Among 13 crystals of space group Cmmm that contain oxygen, we search for one with a Young's modulus of 334 GPa within 5 GPa, calculating each candidate separately with MACE-MPA-0+D3(BJ) in MACE. From earlier calculations we already have the volume per atom for every candidate:

| candidate | volume per atom (Å³) |
|---|---|
| Ba2CaTi3O9 | 12.418 |
| TiSiO4 | 9.097 |
| VAlO4 | 9.469 |
| SiGeSn2O8 | 10.475 |
| SiTeO4 | 10.986 |
| Ba2I2O | 34.507 |
| LiTa2AgO6 | 11.960 |
| SrCaHf2O6 | 13.345 |
| Ba3ZrHf2O9 | 14.814 |
| SnSiO4 | 10.053 |
| VGaO4 | 10.117 |
| Zr3GeO8 | 12.208 |
| HfGeO4 | 11.021 |

Here we rely on earlier results for crystals of space group Cmmm that contain oxygen, in which a larger volume per atom mostly goes together with a lower Young's modulus. The first candidate is VGaO4, whose Young's modulus comes out as 222 GPa. Too low, then. Next is TiSiO4, whose volume per atom of 9.097 Å³ is smaller, and it yields 395 GPa. Too high, then. Next is SnSiO4, whose volume per atom of 10.053 Å³ is larger, and it yields 336 GPa. That result matches the target of 334 GPa, and the search stops after three runs.